Which of 15 crystals of three elements has a density of 6.639 g/cm³, within a tolerance of 0.300 g/cm³? To answer this, the density of individual candidates is calculated in turn with PBE in VASP 6.6.1.

For all candidates, the mean atomic mass is known in advance and is given below.

```
candidate           mean atomic mass (u)
LiHf3Si (Pm-3m)                    114.1
Y2Be2N (Immm)                       42.0
Sn3Te2O (P4/nmm)                   104.6
Cu6Au9Ru5 (P1)                     133.0
Be4PdP (F-43m)                      28.9
Ba2ZnP2 (P4_2/mcm)                  80.4
GaInTe3 (P6/mmm)                   113.5
Sn3Se2S (P1)                        91.0
HoTeI (P6/mmm)                     139.8
Nb2SiO3 (P-4m2)                     43.6
TaAl3O (Pm-3m)                      55.6
VPt3Si (Pm-3m)                     132.9
TiMoGe4 (P4/mmm)                    72.4
CaCdF4 (R-3m)                       38.1
In2Te2O (P1)                       100.2
```

In selecting candidates, use is made of the observation, based on earlier results for crystals of three elements, that a higher mean atomic mass is mostly associated with a higher density.

The search begins with TiMoGe4, for which the calculation gives 7.598 g/cm³.

Since the result exceeds the target, the next candidate is chosen with a lower mean atomic mass. This is TaAl3O, with a mean atomic mass of 55.6 u, and its calculation yields 6.702 g/cm³.

The result matches the target of 6.639 g/cm³ within the tolerance, so this crystal is identified as the one sought.